Which of 13 crystals of four elements has a transverse speed of sound of 2.8 km/s, within 0.1 km/s? We answer this one candidate at a time. Each calculation uses PET-MAD-S 1.6 in UPET. Earlier calculations give the volume per atom of each candidate. The table lists these values.

\begin{tabular}{lrr}
\hline
candidate & structure & volume per atom (Å³) \\
\hline
AlCuPt2F12 & P-1 & 12.1 \\
CsPbIF2 & Pmmm & 31.3 \\
Hf2Pt2SeS7 & Cm & 21.9 \\
Al2Ga2InAs5 & Cm & 23.9 \\
AlIn3Sb2P2 & Fmm2 & 28.6 \\
Al8GaInP10 & Cm & 21.0 \\
BaSrBrN & R3m & 26.9 \\
CaMg2AsN & C2/m & 21.3 \\
Ti4PdPt3Sn4 & P-43m & 19.7 \\
GaIn2AsP2 & P3m1 & 24.8 \\
CaScSiH & P-6m2 & 19.4 \\
Hg4TeSeS2 & P3m1 & 29.3 \\
ScAlGa2S6 & R3 & 18.7 \\
\hline
\end{tabular}

Earlier results for crystals of four elements show a pattern. Those with a larger volume per atom mostly have a lower transverse speed of sound. This guides the choice.

The search begins with Hg4TeSeS2. It gives 1.4 km/s. The value falls short of the target. We pick a smaller volume per atom. Al8GaInP10 has 21.0 Å³ and yields 4.0 km/s. The last two results define a straight line. It reaches the target at a volume per atom of roughly 24.8 Å³. The nearest candidate left is GaIn2AsP2, at 24.8 Å³, which gives 2.6 km/s. A linear estimate asks for a volume per atom of about 24.3 Å³. Of the remaining crystals, Al2Ga2InAs5 is nearest, with 23.9 Å³. This gives 2.8 km/s. This crystal meets the target of 2.8 km/s. The search stops here.